Question: what biaxial strain in the (001) plane gives Mg2Cd2Te2SeS (Pmm2) a strain normal to the plane of 0.65 %, within 0.10 %? Runs at several settings with PET-OMat-S in UPET answer it. Only the following settings can be run: -1, -0.5, +0.5 and +1 %.

Starting at +0.5 %, the value comes out as −0.69 %. The value so far is too low. Since a crystal that is stretched in a plane usually gets thinner across it, the next setting should lie on the side that corrects this, so the next run uses −1 %. It gives 1.34 %. The linear estimate from the last two runs is about −0.49 %. The nearest setting that can be used is −0.5 %. It gives 0.68 %. The run at −0.5 % gives 0.68 %, close enough to 0.65 %. The search is finished after three runs.

For reference, here are the runs described above, listed in the order they were done.

| strain (%) | normal strain (%) |
|---|---|
| 0.5 | −0.69 |
| −1 | 1.34 |
| −0.5 | 0.68 |